Which of 12 crystals that contain nitrogen has an effective hole mass of 1.43 mₑ, within 0.03 mₑ? We calculate the effective hole mass for one candidate at a time with PBE+D3(BJ) in CP2K 2026.2. We used crystal structures relaxed earlier with PBE.

The minimum direct gap of every candidate is already known from earlier calculations. The table below collects these values.

| candidate | minimum direct gap (eV) |
|---|---|
| Cs2Zn3SeN2 (P6/mmm) | 0.31 |
| Si3N4 (P31c) | 4.78 |
| Cs2Zn3TeN2 (P6/mmm) | 0.41 |
| Si3Ge3N8 (Imm2) | 2.05 |
| AlB2N3 (Imm2) | 3.32 |
| Al2Ga6P7N (Pm) | 0.74 |
| GaAl3N4 (Pm) | 3.44 |
| Ga3AlN4 (Pm) | 2.23 |
| Si5PbN8 (I-4) | 2.38 |
| Si2GeN4 (P2_1/m) | 3.86 |
| AlGa5N6 (Cm) | 2.05 |
| Si3N4 (P6_3/m) | 4.41 |

For crystals that contain nitrogen, a larger minimum direct gap has mostly gone along with a larger effective hole mass in earlier results. That trend guides which candidate to try.

The first candidate is Cs2Zn3TeN2, with an effective hole mass of 0.49 mₑ. With the result below the target, we try Si3N4 (P6_3/m), whose minimum direct gap of 4.41 eV is larger. Its result is 1.01 mₑ. Since the result is below the target, the next candidate should have a larger minimum direct gap. We pick Si3N4 (P31c) (4.78 eV), which gives 1.44 mₑ. That settles it: this is the crystal the search set out to find.